Which of 12 films that contain tellurium reaches an electron affinity of 4.0 eV, within 0.1 eV? We answer by computing candidates in turn with PBEsol in GPAW.

Previous calculations provide the band gap for all candidates. The table below collects them.

| candidate | crystal structure | film | band gap (eV) |
|---|---|---|---|
| Ca2Ge2Te3Se3(010) | Cm | 4.8 Å | 1.255 |
| GeTe(11-20) | R3m | 6.2 Å | 0.396 |
| MnHgTeSe(11-20) | P3m1 | 6.6 Å | 0.187 |
| HgCdTe2(11-20) | R3m | 4.6 Å | 1.620 |
| LiGaTe2(11-20) | R3m | 4.3 Å | 2.181 |
| Ge4SnTe5(010) | Cm | 6.3 Å | 0.335 |
| Te5Se(100) | C2 | 17.6 Å | 0.404 |
| Ge2SnTe2Se(11-20) | P3m1 | 6.3 Å | 0.337 |
| Te8Se(100) | C2 | 3.7 Å | 1.012 |
| AlAgTe2(11-20) | P3m1 | 4.4 Å | 2.254 |
| Sn2PbTe2Se(11-20) | P3m1 | 8.8 Å | 0.594 |
| YInTeSe(11-20) | R3m | 6.3 Å | 1.129 |

The choice of candidates follows a trend in earlier results for films that contain tellurium. There, a larger band gap mostly comes with a smaller electron affinity. Our first candidate, MnHgTeSe(11-20), yields 4.6 eV. This exceeds the target. The next candidate has a larger band gap. We choose YInTeSe(11-20), with 1.129 eV, which yields 3.3 eV. By a linear estimate, the target corresponds to a band gap of about 0.622 eV. Sn2PbTe2Se(11-20), at 0.594 eV, is the nearest remaining choice. It yields 4.0 eV. The target, 4.0 eV, is thus met by this crystal. In total the search took three runs.